Adjusting the volume per atom to give CdTe (zinc blende) a chosen band gap

The question here is at which volume per atom the band gap of CdTe (zinc blende) reaches 0.87 eV, within 0.01 eV. Calculations with PBE+D4 in VASP answer it. Since the calculations can only be done at 32.922, 33.193, 33.41 and 35.267 Å³, the question really comes down to which of these settings gets closest.

The first run, at 35.267 Å³, gives 0.66 eV.

Starting at an extreme setting has a useful consequence here: the value was too low, so every remaining candidate lies on the same side. The next run used 33.193 Å³ and returned 0.85 eV.

A linear estimate from the last two runs suggests 32.97 Å³. I ran the nearest available setting, 32.922 Å³, and got 0.87 eV.

That is close enough to 0.87 eV, so no further runs were needed.